### Finding the pressure that gives HfWO5 (Pmn2_1) a chosen effective electron mass

Our question: at what pressure does the effective electron mass of HfWO5 (Pmn2_1) reach 0.69 mₑ, within 0.01 mₑ? We answer it with r2SCAN calculations in VASP. Our choice is limited to 0, 4, 8 and 16 GPa. Any other setting is outside what we can compute.

First try: 0 GPa. This gives 0.77 mₑ. We started at the extreme setting. The value was too high. So we can only move in one direction, and 8 GPa comes next. It gives 0.69 mₑ. This is within the tolerance, and the search ends. In total we made two runs.